**Crystals that contain germanium: screening by density**

This entry searches 9 crystals that contain germanium for a density of 8.97 g/cm³ within 0.30 g/cm³. Each candidate is calculated in turn with PBEsol in GPAW 26.7.0.

Each candidate with its known mean atomic mass:

| candidate | mean atomic mass (u) |
|---|---|
| GeP3 (R-3m) | 41.4 |
| SiGeSn (Imma) | 73.1 |
| Si4GeSn2C5 (Cm) | 40.2 |
| HfTiGe2 (Pmma) | 92.9 |
| ZrCo6Ge5Sn (P-6m2) | 71.3 |
| Pd4PtGe (P-6m2) | 115.6 |
| LiGaGe (half-Heusler) | 49.8 |
| RuGe (CsCl type) | 86.8 |
| ZrSi3Ge4 (P3m1) | 58.2 |

Within crystals that contain germanium, earlier data link a higher mean atomic mass with a higher density in most cases. This guides the choice, and the rule is not applied beyond crystals that contain germanium.

First candidate: ZrSi3Ge4, giving 4.21 g/cm³. This is too low, so a crystal with a higher mean atomic mass is next: HfTiGe2, with 92.9 u. It gives 9.10 g/cm³. This crystal is the one that was looked for. No further candidates are checked.